Matching a target effective hole mass within sheets that contain selenium

Among 8 sheets that contain selenium, we searched for one with an effective hole mass of 3.2 mₑ, within 0.1 mₑ, calculating the effective hole mass with PBE in GPAW for one candidate at a time. The geometries were taken from an earlier relaxation with PBE+D3(BJ). Values of the minimum direct gap from earlier calculations were available for all candidates and are given below.

| candidate | form | minimum direct gap (eV) |
|---|---|---|
| GeSn2Se6 | single layer | 0.841 |
| Ga2TeSe | 2 layers | 0.945 |
| Sb4Te3Se3 | single layer | 0.973 |
| InSe | 2 layers | 1.161 |
| Bi2Te2Se | 2 layers | 0.547 |
| Hf3Se2S4 | single layer | 0.916 |
| Ga2SeS | 3 layers | 1.386 |
| Ga2InSe2S | 2 layers | 1.484 |

Among sheets that contain selenium, a larger minimum direct gap had mostly gone with a larger effective hole mass in earlier results, and this was used to select the next candidate.

First, 2.2 mₑ was obtained for InSe. The value lay below the target, and the search moved to a larger minimum direct gap. The candidate Ga2SeS, with a minimum direct gap of 1.386 eV, gave 3.2 mₑ. This value fell within the tolerance, so the crystal was accepted and the search was concluded.